**Biaxial strain in the (001) plane as a route to a target volume per atom in W18O49 (P2/m)**

Calculations with PET-MAD-S 1.6 in UPET 0.3.1 serve to find the biaxial strain in the (001) plane that brings the volume per atom of W18O49 (P2/m) to 13.399 Å³, to within 0.020 Å³. Calculations are available only at -0.75, 0, +0.75 and +1.5 %, so the answer must be chosen from these settings.

A first calculation at 0 % yields 13.136 Å³. It is known that stretching a crystal usually gives it more volume. The present value is too low, so the search moves to +0.75 % and obtains 13.267 Å³. A linear estimate from the last two results puts the target at about +1.51 %, so the run is made at +1.5 %, the closest setting available, and gives 13.400 Å³. With this result inside the tolerance, the search stops.